We want to find the biaxial strain in the (001) plane at which TaNb2CN2 (Immm) attains a density of 9.89 g/cm³, to within 0.02 g/cm³. This is done with a series of calculations using MACE-MPA-0 in MACE. The settings available for the runs are limited to -1.5, 0, +1.5 and +3 %.

Starting at 0 %, we obtain 10.13 g/cm³.
The result up to this point is too high. It is known that stretching a crystal usually lowers its density, so the setting has to be shifted accordingly, and with +3 % the calculation gives 9.90 g/cm³.
Since this is within the tolerance, no further runs are needed, and the search ends after two runs.